At which biaxial strain in the (10-10) plane does the volume per atom of HgSe (P3_121) come to 25.795 Å³, within 0.060 Å³? PBEsol calculations in VASP 6.6.1 were used to find out. Runs were possible only at 0, +1.5, +3 and +4.5 %.

The search started at 0 %, which gave 25.405 Å³. The last result was too low. The next setting, +1.5 %, was chosen on the side indicated by the fact that stretching a crystal usually gives it more volume. It gave 25.789 Å³. The result met the target of 25.795 Å³ within the tolerance, so no further runs were made.